Finding the pressure that gives GaAs (zinc blende) a set mean nearest-neighbour distance

The mean nearest-neighbour distance of GaAs (zinc blende) depends on the pressure. We look for the setting that gives 2.43 Å, within 0.01 Å. Each run uses PBEsol in VASP 6.6.1. We can run the calculation only at 0, 2, 4 and 8 GPa.

The search starts at 0 GPa, with a result of 2.45 Å.

Here pressure usually brings the atoms closer together. Our result is too high, so 2 GPa is the sensible next step. It yields 2.43 Å.

This meets the target of 2.43 Å. The search ends.